At which biaxial strain in the (001) plane does the volume per atom of Y2ScInN4 (Cm) reach 12.94 Å³, within 0.03 Å³? Runs with PET-OMAD-S in UPET answer this. The available settings are -2, -1, 0, +1 and +2 %. No other setting can be run.

Starting at +2 %, the result is 13.42 Å³. It is known that stretching a crystal usually gives it more volume. Because the current value is too high, the next run used +1 % and obtained 13.27 Å³. The last two runs, joined by a straight line, point to about −1.2 %. At −1 %, the nearest available setting, the result is 12.94 Å³. Since the result is within the tolerance, the search ends.

The table below lists every run described above, in the order in which they were made.

<table>
<tr><th>strain (%)</th><th>volume per atom (Å³)</th></tr>
<tr><td>2</td><td>13.42</td></tr>
<tr><td>1</td><td>13.27</td></tr>
<tr><td>−1</td><td>12.94</td></tr>
</table>